Which of the crystals of three elements has the required maximum zone-centre phonon frequency without LO shift

Which of 16 crystals of three elements has a maximum zone-centre phonon frequency without LO shift of 277.10 cm⁻¹, within 20.00 cm⁻¹? To answer this, we calculate the maximum zone-centre phonon frequency without LO shift of one candidate after another with PBE in SIESTA.

The known values of the mean atomic mass for the candidates are given in the following table.

| candidate | structure | mean atomic mass (u) |
|---|---|---|
| CdPtCl6 | R-3 | 65.02 |
| Li6CS | P-6m2 | 10.71 |
| HfTiN | Cmmm | 80.12 |
| Ba4GeBr4 | P-43m | 104.62 |
| AgBiO2 | R-3m | 87.21 |
| Mg2ZnAu3 | R-3m | 117.48 |
| LaAlH6 | R-3m | 21.49 |
| SrAuBi | P6_3/mmc | 164.52 |
| AlIn2N3 | Imm2 | 49.77 |
| Cd2SeS | P-4m2 | 83.96 |
| ScNiSb | half-Heusler | 75.14 |
| InCuPt | half-Heusler | 124.48 |
| Zn2SeS | P-4m2 | 60.45 |
| CaMnSb2 | I4/mmm | 84.63 |
| ZnCdO2 | P3m1 | 52.45 |
| CsGaF4 | I-4m2 | 46.44 |

For crystals of three elements, earlier results indicate that the maximum zone-centre phonon frequency without LO shift is mostly lower where the mean atomic mass is higher. The choice of candidate is guided accordingly.

The search starts at AgBiO2, whose calculated maximum zone-centre phonon frequency without LO shift is 520.49 cm⁻¹.

The value lies above the target, which points to a crystal with a higher mean atomic mass. For Mg2ZnAu3, with 117.48 u, the result is 281.42 cm⁻¹.

For Mg2ZnAu3 we obtain 281.42 cm⁻¹, which satisfies the condition. This concludes the search after two runs.